I looked for a crystal among 12 crystals that contain sulfur with a density of 8.21 g/cm³, give or take 0.20 g/cm³. Each candidate was calculated in turn with vdW-DF-cx in SIESTA.

The table below lists the mean atomic mass of each candidate, which was already known.

```json
[
  {"candidate": "Hg2Pb3S5", "structure": "C2/m", "mean atomic mass (u)": 118.31},
  {"candidate": "BiAsS2", "structure": "P3m1", "mean atomic mass (u)": 87.01},
  {"candidate": "AlInCu2SeS3", "structure": "P1", "mean atomic mass (u)": 55.51},
  {"candidate": "MgSnS2", "structure": "P4mm", "mean atomic mass (u)": 51.78},
  {"candidate": "MgZnSeS", "structure": "P3m1", "mean atomic mass (u)": 50.18},
  {"candidate": "WS2", "structure": "Pa-3", "mean atomic mass (u)": 82.65},
  {"candidate": "Ta2PdS6", "structure": "C2/m", "mean atomic mass (u)": 73.41},
  {"candidate": "Zr2W2Se5S3", "structure": "P3m1", "mean atomic mass (u)": 86.76},
  {"candidate": "Ca2MgS3", "structure": "Cc", "mean atomic mass (u)": 33.44},
  {"candidate": "LiBiSO", "structure": "P4/nmm", "mean atomic mass (u)": 65.99},
  {"candidate": "Cd2SeS", "structure": "P-4m2", "mean atomic mass (u)": 83.96},
  {"candidate": "WSeS", "structure": "P-6m2", "mean atomic mass (u)": 98.29}
]
```

In earlier results for crystals that contain sulfur, the density is mostly higher when the mean atomic mass is higher. This trend guides the choice.

I began with MgZnSeS and got 3.56 g/cm³. Too low. I moved to Hg2Pb3S5, whose mean atomic mass is higher at 118.31 u, and got 8.17 g/cm³. This crystal fits the target within the tolerance, and I stopped the search after two runs.